I want to know at what biaxial strain in the (0001) plane the density of MoSeS (P6_3mc) comes to 6.15 g/cm³, within 0.01 g/cm³, and I determine this from PBE+D3(BJ) calculations run in VASP. Runs are available only at 0, +0.75, +1.5 and +2.25 %.

A first calculation at 0 % yields 6.22 g/cm³. Status: the value is too high. From physics, stretching a crystal usually lowers its density. I therefore ran +0.75 % next, which returned 6.15 g/cm³. That is within tolerance, so I stopped there.